**Screening crystals that contain gold for a chosen mean nearest-neighbour distance**

Goal: find, among 9 crystals that contain gold, one with a mean nearest-neighbour distance of 2.6728 Å (±0.0100 Å). Each candidate is calculated in turn with PET-OMAD-S in UPET 0.3.1. The mean atomic mass is already known for each candidate:

\begin{tabular}{lr}
\hline
candidate & mean atomic mass (u) \\
\hline
HfAu2 (I4/mmm) & 191 \\
Zn3Au (Fm-3m) & 98 \\
Cu2Au (I4/mmm) & 108 \\
GaAu (Pnma) & 133 \\
Al3GaAu2 (Pmmm) & 91 \\
MgZnAu2Pt8 (Cm) & 170 \\
Ga3In2AuAs6 (P3m1) & 90 \\
NiAu3 (Cu3Au type) & 162 \\
Au5As (R32) & 177 \\
\hline
\end{tabular}

Going by past results for crystals that contain gold, those with a higher mean atomic mass mostly show a larger mean nearest-neighbour distance, and the candidate is chosen accordingly.

1. First candidate Al3GaAu2, result 2.6561 Å.
2. As the value fell short of the target, Zn3Au, whose mean atomic mass is higher at 98 u, was calculated next and gave 2.6692 Å.

That is the one, so no further candidates need to be checked.